Here is a search problem. Which of these 11 films that contain arsenic has an ionisation energy of 5.33 eV to within 0.02 eV? We answer it with VASP 6.6.1 at the PBE level, one candidate after another. Here is the band gap of each candidate, taken from earlier calculations.

```
candidate             crystal structure                    film  band gap (eV)
Al2InSb2As(010)                      Cm                   8.7 Å          0.931
In5As4P(100)                      I-4m2                   6.5 Å          0.549
In2AsN(11-20)                      P3m1                   3.9 Å          1.229
Ga2SbAs(11-20)                     P3m1                  10.6 Å          0.705
Li3Sc2AlAs3I3(10-10)               P31m                   6.0 Å          0.729
AlGaIn2As4(010)                      Cm                   6.3 Å          0.467
Ga3As2P(100)                       Imm2                   4.0 Å          1.663
GaIn4Sb3As2(11-20)                  R3m                   9.0 Å          0.660
Al5As2P3(100)                         –  8 Å, As at the surface          1.353
Ga3Sb2As(010)                      Imm2                   6.4 Å          0.154
AlGa2In2As5(11-20)                  R3m                   4.2 Å          1.634
```

Among films that contain arsenic, a larger band gap has mostly gone with a higher ionisation energy in earlier results, which tells us where to look.

Our first calculation is for Ga2SbAs(11-20), and it gives an ionisation energy of 4.78 eV. Since the result is too low, Ga3As2P(100) comes next. Its band gap of 1.663 eV is larger. The calculation gives 5.33 eV. That matches the target of 5.33 eV, so the search ends with this crystal.